### Tuning the density of Zn6Te2SeS3 (P3m1) by biaxial strain in the (0001) plane

I now ask what biaxial strain in the (0001) plane brings the density of Zn6Te2SeS3 (P3m1) to 5.05 g/cm³, allowing a tolerance of 0.01 g/cm³. To find out, I carried out a series of PBEsol calculations in VASP 6.6.1. The available data are limited to the settings -1.6, -0.8, 0, +0.8 and +1.6 %.

The run at -0.8 %, with which I began, gives 5.10 g/cm³. It is known that stretching a crystal usually lowers its density. With the current value too high, this points me towards +0.8 %, where the result is 4.99 g/cm³. On a linear estimate from the last two runs, the target lies at about -0.07 %. The next run was therefore at 0 %, which is as close as the settings allow, and it gives 5.05 g/cm³. With this result inside the tolerance, no further runs are needed. The search took three runs.